Maximum atomic spin moment of TiMnO3 (R-3) as a function of biaxial strain in the (0001) plane

The question is: what biaxial strain in the (0001) plane brings the maximum atomic spin moment of TiMnO3 (R-3) to 4.104 μB, to within 0.007 μB? The calculations use AM05 in SIESTA. All structures had first been relaxed with r2SCAN. The properties were then calculated with another method. The available settings are -4.5, -3, -1.5 and 0 %. Values between them cannot be run.

The first run, at 0 %, gives 4.246 μB.

The result of the first run, made at the edge of the range of settings, was above the target. This leaves settings on one side only. Of these, -3 % is run next, with the result 4.157 μB.

The linear estimate from the last two runs is about -4.8 %. At -4.5 %, the nearest available setting, the result is 4.105 μB.

This result is within the tolerance, and the search ends after three runs.